Calculations at the PBEsol level in GPAW 26.7.0 are used here to find at which pressure the density of TiTaSi3Ge (C2) equals 7.62 g/cm³, within 0.01 g/cm³. For now, the runs are limited to the settings 0, 1.5, 3, 4.5 and 6 GPa.

Starting at 3 GPa, the calculation gives 7.50 g/cm³. The value so far is too low. Because pressure raises the density, the next run uses 6 GPa, which gives 7.62 g/cm³. The search is complete after two runs, since the value meets the tolerance.